**Screening crystals that contain tin by minimum direct gap**

Calculations with r2SCAN+D3(BJ) in VASP search 11 crystals that contain tin for a minimum direct gap of 1.55 eV, within 0.06 eV, one candidate at a time. The crystal structures rest on a relaxation with PBE+D3(BJ), carried out before the present calculations.

The table below lists the mean atomic mass of each candidate, which is already known.

| candidate | mean atomic mass (u) |
|---|---|
| ZnCdSn2O4 (P4mm) | 60 |
| SnS2 (Fd-3m) | 61 |
| MgSnO2 (Cm) | 44 |
| ZnSnO2 (Pmm2) | 54 |
| GeSnSe3S (Cm) | 77 |
| MgSn5O6 (P4mm) | 59 |
| Sn2SeS3 (P2_1/m) | 69 |
| ZnSnO2 (Cm) | 54 |
| Sn4Se5S3 (Pm) | 80 |
| SnPb3I8 (P2/m) | 146 |
| GeSn2Se4S2 (Cm) | 77 |

For crystals that contain tin, earlier results link a higher mean atomic mass to a smaller minimum direct gap in most cases, and the search relies on this link.

The first candidate is MgSn5O6, and its minimum direct gap is 1.78 eV.

That is too high, so the next candidate has a higher mean atomic mass: Sn2SeS3, at 69 u. It gives 1.26 eV.

The last two results, joined by a straight line, reach the target at a mean atomic mass of about 63 u. Next comes SnS2, the closest left at 61 u, which gives 1.50 eV.

This crystal is the one the search looks for, so the search ends.